We searched for the biaxial strain in the (0001) plane that brings the strain normal to the plane of NiPSe3 (R-3) to -0.7 % within 0.1 %, using rev-vdW-DF2 in VASP 6.6.1. The possible settings are -1.5, -0.75, +0.75 and +1.5 %, and no others.

The first run, at +1.5 %, gives -1.4 %. The current value is too low. A crystal that is stretched in a plane usually gets thinner across it, so -0.75 % is the next choice, and it gives 0.6 %. A straight line through the last two runs reaches the target near +0.71 %. The nearest available setting, +0.75 %, gives -0.7 %. This lies close enough to the target of -0.7 %, and the search is complete after three runs.

The table lists every run above in order.

```
strain (%)	normal strain (%)
1.5	-1.4
-0.75	0.6
0.75	-0.7
```